I wanted to find out which of 10 crystals that contain aluminium had a formation energy of −0.771 eV/atom, within 0.100 eV/atom. The candidates were calculated one at a time with MACE-MPA-0+D3(BJ) in MACE. Before the search, the mean nearest-neighbour distance of each candidate was collected from earlier calculations:

\begin{tabular}{lrr}
\hline
candidate & structure & mean nearest-neighbour distance (Å) \\
\hline
TaAlO4 & I-4m2 & 1.9398 \\
AlAgTe2 & P3m1 & 2.7368 \\
LiNbAlSbO6 & Pm & 1.8919 \\
ZnAl2O4 & spinel & 1.9279 \\
AlHO2 & Pnnm & 1.3858 \\
AlGa3P4 & R3m & 2.3561 \\
ScAl2InN4 & Pmmm & 2.1552 \\
MgAl2O4 & spinel & 1.9264 \\
AlGa2As3 & P3m1 & 2.4532 \\
YAlO3 & cubic perovskite & 1.9952 \\
\hline
\end{tabular}

Earlier results showed a trend for crystals that contain aluminium: those with a larger mean nearest-neighbour distance mostly had a higher formation energy. This guided which candidate was tried.

The first calculation was for AlGa2As3, and the result was −0.356 eV/atom. Since the result was above the target, I moved to a smaller mean nearest-neighbour distance and took AlGa3P4 (2.3561 Å). This gave −0.453 eV/atom. From a straight line through the last two results, the target corresponded to a mean nearest-neighbour distance of about 2.0378 Å. Among the candidates left, YAlO3 was nearest at 1.9952 Å. Its result was −3.459 eV/atom. Because the result was too low, the search turned to a larger mean nearest-neighbour distance. ScAl2InN4, with a mean nearest-neighbour distance of 2.1552 Å, gave −0.988 eV/atom. After four runs, the search ended without a match. Based on the results so far and the rule that guided the search, the wanted crystal should have had a mean nearest-neighbour distance between 2.1552 Å and 2.3561 Å, but none of the untried candidates fell in that range. The closest result was that of ScAl2InN4, at −0.988 eV/atom.